LaYIn2O6 (P3m1): reaching a set density by adjusting pressure

My target is a density of 7.04 g/cm³ for LaYIn2O6 (P3m1), with a tolerance of 0.02 g/cm³. I vary the pressure and calculate each setting with r2SCAN in VASP. My runs are restricted to 0, 3, 6 and 9 GPa.

I started at 0 GPa, which gives 6.76 g/cm³.

The value so far was too low. Since pressure raises the density, I moved to 6 GPa, on the side this points to, and obtained 7.03 g/cm³. That is close enough to the target of 7.04 g/cm³, and the search ends here.